**Minimum direct gap of MgZnSeS (R3m) as a function of thickness of a film with (11-20) faces**

Task: find the thickness of a film with (11-20) faces at which MgZnSeS (R3m) has a minimum direct gap of 2.7 eV, give or take 0.1 eV. Each run uses PBEsol in VASP 6.6.1. The available settings are 4, 6, 8 and 10 Å. No others can be run.

Run one, at 8 Å, returns 2.4 eV. This falls short of the target. One result alone does not show the direction, so the next run is at 10 Å. It returns 2.3 eV. The last step was in the wrong direction. We try 4 Å instead, on the other side, which gives 2.7 eV. That is close enough to 2.7 eV. The search stops after three runs.